Target: a volume per atom of 18.9 Å³ for CuCl (zinc blende), within 0.2 Å³. Calculations with LDA in SIESTA search over share of Cl replaced by Br. The search is limited to runs at 0, 25, 50, 75 and 100 %.

A first calculation at 75 % yields 20.5 Å³. That is too high, and one run does not show which way to go. A second run at 50 % gives 19.6 Å³. A straight line through the last two runs reaches the target at about 31 %. The nearest available setting, 25 %, gives 18.8 Å³. This is within tolerance of the target, 18.9 Å³, and the search ends after three runs.